The aim is a minimum direct gap of 2.52 eV (within 0.20 eV) among 11 crystals of two elements. LDA calculations in SIESTA treat one candidate at a time. Geometry relaxation had been carried out with r2SCAN+rVV10 before these calculations.

Each candidate's mean atomic mass, available beforehand, is tabulated below.

| candidate | mean atomic mass (u) |
|---|---|
| GeH4 (P2_12_12_1) | 15 |
| MoS3 (Pnma) | 48 |
| PbS (P6_3mc) | 120 |
| SiC (P6_3/mmc) | 20 |
| GeC (P6_3/mmc) | 42 |
| PbSe (Cmcm) | 143 |
| B2O3 (R-3c) | 14 |
| GeSe (Pnma) | 76 |
| PbO (Pbcm) | 112 |
| WTe2 (P6_3/mmc) | 146 |
| Se2C (Pa-3) | 57 |

For crystals of two elements, earlier results show that a higher mean atomic mass mostly goes with a smaller minimum direct gap. This trend guides the choice of the next candidate.

For WTe2, the first candidate, the calculated minimum direct gap is 0.98 eV. Next is PbS, whose mean atomic mass of 120 u is lower. Its result is 0.19 eV. This departure for PbS shows that mean atomic mass does not fully determine the outcome. We continue with the remaining candidates. A lower mean atomic mass is needed, and Se2C (57 u) is calculated next, returning 2.57 eV. Matching the target of 2.52 eV, this crystal is the one sought, found after three runs.